### CuI (zinc blende): lattice parameter a against share of I replaced by Cl

Question: at which share of I replaced by Cl does the lattice parameter a of CuI (zinc blende) reach 5.796 Å, within 0.030 Å? We answer this with PBEsol calculations in VASP 6.6.1. The list of possible settings is fixed: 0, 25, 75 and 100 %. Runs at other settings are not possible.

The first run, at 75 %, gives 5.461 Å. We are below the target. With one point the direction is unclear, so the next run is at 100 %. It yields 5.296 Å. A straight line through the last two points hits the target near 24 %. Running at 25 %, the closest setting, gives 5.791 Å. The result falls within the tolerance. The search is done, with three runs in total.

All runs from this page are collected here. They appear in the order they were made.

| share replaced (%) | a (Å) |
|---|---|
| 75 | 5.461 |
| 100 | 5.296 |
| 25 | 5.791 |